The search concerns Si2GeO6 (C222): which biaxial strain in the (100) plane gives a minimum direct gap of 5.21 eV, within 0.03 eV? It is carried out with LAK in VASP 6.6.1. Relaxation of the structures was done earlier, with PBEsol, a different method. No settings other than -3, -1.5, 0, +1.5 and +3 % are available for runs.

First, 0 % is tried, giving 5.05 eV. Too low. Since one run does not show which way to go, +1.5 % is tried next and gives 4.91 eV. A straight line through the two latest results meets the target at about −1.7 %. The setting −1.5 % is taken as nearest and gives 5.16 eV. The direction was right, the step too short. The next run, at −3 %, gives 5.23 eV. At −3 %, 5.23 eV is obtained, which meets the target of 5.21 eV. This took four runs in all.